We want the minimum direct gap of SrSe (rock salt) to come to 4.919 eV, give or take 0.007 eV, by changing the biaxial strain in the (001) plane. Each run is a calculation with GLLB-SC in GPAW. A relaxation with PBEsol preceded these calculations and provided the crystal structures. Only the following settings are available for runs: 0, +1, +2 and +3 %.

At +3 %, the starting point, the result is 4.964 eV. The result at the extreme setting exceeds the target, which leaves settings on a single side. Of these, +2 % is the next to run, and it returns 4.918 eV. Since this is within the tolerance, the search is finished after two runs. Between the runs, interpolation puts the exact target of 4.919 eV at about +2.02 %.